## Biaxial strain in the (11-20) plane as a route to a target density in Mg2Ni (P6_222)

The question here is the biaxial strain in the (11-20) plane at which Mg2Ni (P6_222) attains a density of 3.525 g/cm³, within 0.005 g/cm³, and it is answered by calculations with PBEsol in VASP. Runs could be performed at -1, -0.5, 0, +0.5 and +1 % and at no other settings.

The first run, at 0 %, gives 3.573 g/cm³. The value so far was too high. Since stretching a crystal usually lowers its density, the next run moved to +1 %, which gave 3.525 g/cm³. The result falls within the tolerance, which concluded the search.